# Finding the share of B replaced by Cl that gives TaNbB2 (Amm2) the wanted density of states near the Fermi level

I looked for the share of B replaced by Cl that brings the density of states near the Fermi level of TaNbB2 (Amm2) to 0.415 states/eV per atom, within 0.010 states/eV per atom, using PBEsol in VASP. The calculations can only be done at 0, 7.14, 12.5 and 25 %. Any answer has to come from that set.

The first setting tried is 7.14 %, which gives 0.337 states/eV per atom. The value is below the target, but a single run doesn't show the direction. A second run at 0 % gives 0.217 states/eV per atom. A straight-line fit to the last two runs points to about 11.8 %. The nearest setting is 12.5 %, with a result of 0.389 states/eV per atom. That was a step in the right direction but too small. At 25 %, further on, the result is 0.421 states/eV per atom. That sits within the tolerance of the target, so no further runs are needed. Total: four runs.